Using PBE+D3(BJ) as run in GPAW 26.7.0, calculations are performed for GaIn3Te4 (P3m1) at several values of the biaxial strain in the (0001) plane until its mean nearest-neighbour distance lies within 0.001 Å of 2.734 Å. The calculations are possible at the settings -3, -2, -1 and 0 % and at no others.

The initial run is made at 0 % and gives 2.753 Å. Stretching a crystal usually moves its atoms apart, as is known from physics. With the current value too high, this fixes the side on which the next setting lies, and -2 % was therefore run. Its result was 2.740 Å. The last two runs define a straight line that crosses the target at about -2.9 %. Of the available settings, -3 % is closest, and it yields 2.734 Å. The value now agrees with the target of 2.734 Å within the tolerance, and the search is complete after three runs.